## Selection of a crystal with a target formation energy from crystals of space group Cmmm

Among 12 crystals of space group Cmmm, the one with a formation energy of -1.346 eV/atom, within 0.100 eV/atom, is sought. The formation energy is calculated with PBEsol in the unnamed plane-wave code for one candidate at a time.

The mean nearest-neighbour distance of each candidate, known from earlier calculations, is listed below.

```
candidate,mean nearest-neighbour distance (Å)
ZrHfV2N4,2.167
GaMoO4,1.935
TiAl5Ru6,2.575
LaWO4,2.021
Al2In2SbAs2P,2.695
Nb3Pd,2.750
AlWS4,2.345
Li2NiCl4,2.413
YWO4,1.995
ScWO4,1.969
Au3SnSb2,2.786
MnCd2Re5Ge4,2.591
```

In earlier results for crystals of space group Cmmm, the formation energy is mostly higher when the mean nearest-neighbour distance is larger. The selection of candidates is based on this.

For GaMoO4, the first candidate, the calculated formation energy is -1.933 eV/atom.

This result is below the target, so a crystal with a larger mean nearest-neighbour distance is taken next: LaWO4, whose mean nearest-neighbour distance is 2.021 Å. It gives -2.537 eV/atom.

The result for LaWO4 moved away from the target, contrary to the rule of thumb, which shows that the mean nearest-neighbour distance is not the only factor. The search is continued. A larger mean nearest-neighbour distance is sought in the next candidate because the last result lies below the target. This leads to AlWS4, with 2.345 Å, which gives -0.613 eV/atom.

From the last two results, a linear estimate points to a mean nearest-neighbour distance of roughly 2.222 Å. Among those left, ZrHfV2N4 is closest with 2.167 Å. It returns -1.413 eV/atom.

The search ends here, since this crystal reaches the target of -1.346 eV/atom within the tolerance after four runs.